At what pressure does the density of TaVSe5 (I4mm) reach 4.02 g/cm³, within 0.01 g/cm³? We answer this with PET-MAD-S 1.6 calculations in UPET. Only a fixed set of settings can be run: 0, 0.5, 1, 1.5 and 2 GPa.

First run: at 0.5 GPa, we get 4.08 g/cm³.

The last value was too high. Since pressure raises the density, the right move is toward 0 GPa. The result there is 4.02 g/cm³.

Good, that is within the tolerance. No more runs are needed.